# Locating a target mean nearest-neighbour distance among crystals of space group P4/mmm

Calculations with PBE in VASP 6.6.1 are made for one candidate at a time, to find which of 13 crystals of space group P4/mmm has a mean nearest-neighbour distance of 2.96 Å within 0.03 Å.

Known values of the mean atomic mass are given for all candidates in the following table.

| candidate | mean atomic mass (u) |
|---|---|
| Ga2Ag | 82.4 |
| Sr2TlCuO5 | 58.1 |
| MgHgS2 | 72.3 |
| Mn2NiAg | 69.1 |
| Ba3CaN2O | 70.9 |
| LaMn2Ge2C | 67.7 |
| Sn4Se3S | 93.0 |
| Sr2RuSnO6 | 49.1 |
| RbLaSn2O6 | 55.8 |
| NaNb2AlO6 | 33.2 |
| Ba2VMoO6 | 51.8 |
| Ba2CaPbO | 107.6 |
| W3Mo | 161.9 |

Among crystals of space group P4/mmm, a larger mean nearest-neighbour distance is mostly seen where the mean atomic mass is higher, according to earlier results. This guides the selection.

As the first candidate, NaNb2AlO6 is calculated, and its mean nearest-neighbour distance comes out as 2.16 Å.

This is too low, so a crystal with a higher mean atomic mass is taken next: Sn4Se3S, with 93.0 u. It gives 2.97 Å.

The target is met by this crystal, so no further candidates are examined.